A crystal with an effective hole mass of 1.596 mₑ, within 0.050 mₑ, was searched for among 11 crystals that contain cadmium. To this end, the effective hole mass was computed with Quantum ESPRESSO, using PBEsol, for one candidate at a time. The following table lists the candidates together with their minimum direct gap, taken from earlier calculations.

| candidate | minimum direct gap (eV) |
|---|---|
| Ga2CdS4 (spinel) | 1.64 |
| Cd2As2O7 (C2/m) | 1.98 |
| Zn2CdS3 (P3m1) | 1.39 |
| MgCd4Se4S (Imm2) | 0.80 |
| ZnCdSe2 (P-4m2) | 0.70 |
| Mg2Zn2CdS5 (R3m) | 1.69 |
| Mg4CdSnO6 (P-3m1) | 1.22 |
| MgCd2Te3 (P3m1) | 1.02 |
| Mg2Cd3TeS4 (I-4m2) | 0.93 |
| Zn4CdSe3S2 (I-4m2) | 1.18 |
| MgCd2S3 (P3m1) | 1.47 |

For crystals that contain cadmium, earlier results indicate that the effective hole mass is mostly larger when the minimum direct gap is larger. This relation was applied in selecting the candidates.

For Mg2Cd3TeS4, the first candidate, the effective hole mass was calculated as 0.534 mₑ. This result is too low, so a crystal with a larger minimum direct gap was chosen next: Mg2Zn2CdS5, whose minimum direct gap is 1.69 eV. It gave 0.555 mₑ. Since the value fell short of the target, Cd2As2O7, with a larger minimum direct gap of 1.98 eV, was calculated next, yielding 1.585 mₑ. This crystal matches the target of 1.596 mₑ within the tolerance and was accordingly taken as the result of the search.